We want to find the shear strain ε_xy at which the energy above the undeformed crystal of ZnS (zinc blende) reaches 4.7 meV/atom, within 0.2 meV/atom. We answer this with calculations using PBEsol in the unnamed plane-wave code. Only the following settings are possible for the runs: +0.29, +0.57, +0.86, +1.14, +1.43, +1.71 and +2 %.

We begin with a run at +0.86 %. It gives 0.9 meV/atom. It is known that the energy rises as the crystal is deformed further. The current value is too low, so the next setting was +1.71 %. This run gave 3.4 meV/atom. The last step helped, but it was too small. The next run is at +2 %, further on. It gives 4.7 meV/atom. This is within the tolerance of the target, so the search ends.